This brief looks for the strain along [11-20] under uniaxial stress at which SnSe2 (CdI2 type) has a minimum direct gap of 1.36 eV, to within 0.01 eV. The calculations use HSE06@PBE and are run with GPAW. The structures used here come from an earlier relaxation with PBE+D3(BJ). For reference, the available settings are 0, +0.5, +1 and +1.5 %, and no others.

The first run, at 0 %, gives 1.46 eV. A value above the target at the outermost setting leaves settings on one side only. The next, +0.5 %, yields 1.41 eV. The last two points define a straight line that meets the target at about +1.00 %. At +1 %, the closest available setting, the value is 1.37 eV. That is close enough to the target of 1.36 eV, and the search stops here.